Adjustment of biaxial strain in the (010) plane to reach a target mean nearest-neighbour distance in LuTaO4 (C2/c)

To establish the biaxial strain in the (010) plane that gives LuTaO4 (C2/c) a mean nearest-neighbour distance of 1.9725 Å, within 0.0007 Å, a series of CHGNet 0.3.0 calculations is run in the chgnet package. Calculations are available only at -1.5, -1, -0.5 and 0 %.

A first calculation at 0 % yields 1.9745 Å.

Because stretching a crystal usually moves its atoms apart, a value that is too high points to -1 % as the next setting. This run gives 1.9670 Å.

A straight line through the two most recent results suggests the target near -0.27 %. The closest available setting is at -0.5 %, and there the value is 1.9712 Å.

No available setting meets the target. The results for the adjacent settings -0.5 % and 0 % bracket 1.9725 Å, yet both fall outside the tolerance. The nearest result is that of -0.5 %, namely 1.9712 Å, and a straight line between the two results reaches the target at roughly -0.30 %.